Task: set the biaxial strain in its plane so that the minimum direct gap of ZrHfS4 (single layer) is 1.32 eV, within 0.01 eV. Method: PBE. Program: SIESTA. Runs are possible only at 0, +0.75, +1.5 and +3 %.

At 0 %, the first run gives 1.17 eV. The value from the first run is too low. That run used an extreme setting, so only one direction is left. We take +1.5 % next. The result is 1.32 eV. This matches 1.32 eV within the tolerance. The search stops after two runs.